Among 9 crystals that contain strontium, I want the one whose effective electron mass comes to 0.163 mₑ within 0.010 mₑ. The effective electron mass is calculated with optB88-vdW in CP2K, candidate by candidate.

I collect the band gap of each candidate from earlier calculations in the table below.

| candidate | structure | band gap (eV) |
|---|---|---|
| SrSnO3 | cubic perovskite | 0.8 |
| SrCa2As2 | P-3m1 | 1.5 |
| Sr2PCl | R-3m | 1.5 |
| SrCaZnN2 | Cmcm | 0.8 |
| SrF2 | fluorite | 6.7 |
| SrPbSbI | R3m | 1.3 |
| BaSrTi2O6 | Fm-3m | 1.7 |
| SrPbPI | R3m | 1.6 |
| SrGeCl4 | P4/nmm | 3.1 |

In earlier results for crystals that contain strontium, band gaps and effective electron masses mostly rise together, a larger band gap with a larger effective electron mass. That guides which candidate I try.

The first crystal I calculate is SrF2, with an effective electron mass of 0.515 mₑ. Above target, so I go to SrGeCl4, with a smaller band gap of 3.1 eV, and get 0.600 mₑ. SrGeCl4 does not follow the guide: its result is further off. So band gap is not the only thing that matters, and I continue. Since the value is too high, I pick SrSnO3, whose band gap is smaller at 0.8 eV. Result: 0.157 mₑ. This is the crystal I was looking for, and the search ends after three runs.